This search looks for the biaxial strain in the (001) plane that gives Al3NiAg2 (P4/mmm) an in-plane stress of 0.3 GPa, to within 0.1 GPa. Each run is a PBE calculation in GPAW. Runs can be made at -1.5, -0.75, +0.75 and +1.5 % only.

The first run is made at -0.75 %. The result is -0.3 GPa.
So far the value was too low. The search moved to +0.75 % because more stretching needs more tensile stress. This run gave 0.3 GPa.
The value is within the tolerance of the target, so the search stopped.